Our target is an ionisation energy of 5.494 eV, within 0.020 eV, among 13 films that contain arsenic. Candidates are calculated one at a time with PBEsol in Quantum ESPRESSO.

We start from the band gap values of the candidates, which earlier calculations have already provided.

| candidate | crystal structure | film | band gap (eV) |
|---|---|---|---|
| GaInSbAs(11-20) | P3m1 | 4.3 Å | 1.49 |
| AlGa4Sb2As3(11-20) | R3m | 4.1 Å | 1.37 |
| Al3SbAsP(010) | Cm | 4.1 Å | 1.75 |
| Al2GaIn3As3P3(010) | Cm | 12.3 Å | 1.07 |
| Al3AsP2(010) | Imm2 | 11.8 Å | 0.95 |
| CdSiAs2(11-20) | R3m | 4.1 Å | 1.08 |
| In3As2N(11-20) | P3m1 | 4.0 Å | 1.45 |
| Ga3In3As5P(100) | – | 12 Å, P at the surface | 0.91 |
| GaIn2As2P(11-20) | P3m1 | 6.2 Å | 0.37 |
| Al2SbAs(11-20) | P3m1 | 6.3 Å | 0.52 |
| Al2Ga2SbAs3(11-20) | R3m | 8.2 Å | 0.83 |
| Ga3As2N(100) | Imm2 | 3.7 Å | 1.89 |
| Al2Ga3SbAs4(11-20) | R3m | 4.1 Å | 1.55 |

Earlier work on films that contain arsenic shows that their band gap and ionisation energy mostly rise together: a larger band gap tends to mean a higher ionisation energy. This informs our choice.

The search starts with GaIn2As2P(11-20), which gives 5.043 eV. Since the value is too low, the next candidate should have a larger band gap. We chose GaInSbAs(11-20), with 1.49 eV, and found 5.224 eV. Being below the target, this calls for a candidate with a larger band gap. Ga3As2N(100), at 1.89 eV, gives 5.497 eV. The result falls within the tolerance, so this is the crystal the search was after.